Calculations with PBEsol, run in VASP 6.6.1, were used to find the strain along [110] under uniaxial stress that brings the transverse strain of NaCuSe (P4/nmm) to -0.4 %, allowing a deviation of 0.1 %. Calculations for this entry are available only at -2.4, -1.2, +1.2 and +2.4 %.

Starting at +2.4 %, the calculation gives -0.8 %. Given that a crystal that is stretched in one direction usually shrinks across it, a result that is too low calls for a move toward -1.2 %. The run there gives 0.4 %. By a linear estimate from the last two runs, the target should lie near +1.2 %. Using the closest available setting, +1.2 %, gives -0.4 %. The value is close enough to the target of -0.4 %, which ends the search after three runs.